## Selection of a crystal by band gap from crystals of space group I-42m

Which of 8 crystals of space group I-42m has a band gap of 4.8 eV, within 0.1 eV? We calculated the band gap with HSE06@PBE in GPAW, one candidate at a time. Structural relaxation had been carried out beforehand using PBEsol. Below, each candidate is listed together with its known mean atomic mass.

\begin{tabular}{lr}
\hline
candidate & mean atomic mass (u) \\
\hline
BaZrAl2O6 & 37.9 \\
ZrHf3Se8 & 104.9 \\
ZrHf3S8 & 73.6 \\
CaHfAl2O6 & 36.9 \\
In2CdSe4 & 94.0 \\
ZrHf3O8 & 62.9 \\
MgZn3Te4 & 91.4 \\
Na2CdSnS4 & 50.7 \\
\hline
\end{tabular}

Earlier results establish a tendency within crystals of space group I-42m: those with a higher mean atomic mass mostly have a smaller band gap. The candidates were chosen with this in mind.

1. The first candidate, MgZn3Te4, gives a band gap of 2.3 eV.
2. Since the result is too low, Na2CdSnS4, whose mean atomic mass is lower at 50.7 u, was calculated next, giving 2.9 eV.
3. With the value below the target, the search moved to CaHfAl2O6, a crystal with a lower mean atomic mass (36.9 u), which gives 5.0 eV.
4. Fitting a straight line to the last two points, the target corresponds to a mean atomic mass near 38.2 u. BaZrAl2O6, at 37.9 u, is the nearest candidate left and yields 4.8 eV.

This crystal thus satisfies the target of 4.8 eV within the tolerance and is the one sought.